The aim of this series of runs is to find the number of layers at which the effective electron mass of CdH2O2 (P-3m1) reaches 0.307 mₑ, within 0.007 mₑ. Each run is a PBEsol+D3(BJ) calculation in SIESTA 5.4.2. The settings available for runs are 1, 2, 3 and 4 layers, and each run uses exactly one of them.

The initial run is made at 4 layers and gives 0.268 mₑ. The search began at one end of the settings, where the result turned out too low. Only one direction was left open after that, and the following run, at 3 layers, gave 0.281 mₑ. That step moved toward the target without reaching it. Going further in the same direction, the run at 1 layer gives 0.401 mₑ. The target now lies between the results at 1 layer and 3 layers, so the next run is at 2 layers, between the two, and gives 0.309 mₑ. This is within the tolerance of the target, so the search ended here after four runs.